How the biaxial strain in its plane controls the mean nearest-neighbour distance of Sb2TeSe2 (single layer)

For Sb2TeSe2 (single layer), where does the mean nearest-neighbour distance hit 2.8986 Å, to within 0.0010 Å, as we vary the biaxial strain in its plane? We find out with PBEsol in VASP. What we have to work with is a fixed set of settings, namely 0, +0.75, +1.5 and +2.25 %.

We start at 0 %, which gives 2.8927 Å. The value so far is too low, and since stretching a crystal usually moves its atoms apart, the next setting to try is +0.75 %, which gives 2.8993 Å. That is within the tolerance of the target, so the search stops here. Exactly 2.8986 Å would come at about +0.670 %, interpolating between the runs.